At which pressure does the volume per atom of MoS2 (3R-MoS2 type) reach 17.6 Å³, within 0.2 Å³? PBE+D3(BJ) calculations in the unnamed code answer this. The set of possible settings consists of -2, -1, 0, 0.3, 0.7, 1.5, 3, 5, 7, 7.5, 10, 30, 50, 75 and 100 GPa and nothing in between.

The first run, at 0.3 GPa, gives 17.1 Å³.

The current result is too low. We use the fact that pressure lowers the volume per atom and choose -1 GPa as the next setting. This run gives 17.6 Å³. With this run the target 17.6 Å³ is met within the tolerance. The search is complete after two runs.